Here the pressure is varied until the band gap of LiCl (rock salt) lies within 0.020 eV of 6.937 eV. Every run uses RPBE and the program Elk. Before these calculations were made, each structure was relaxed using r2SCAN. Only the settings 0, 1.5, 3, 4.5 and 6 GPa can be computed. Intermediate values are not available.

The opening run is made at 0 GPa, and it returns 6.707 eV. With the first run made at a limit of the range and its value too low, settings on only one side are left for consideration. 1.5 GPa is selected next. The result is 6.940 eV. This meets the target of 6.937 eV within the tolerance, and the search ends after two runs. To hit 6.937 eV exactly, interpolation between the runs points to a setting of about 1.48 GPa.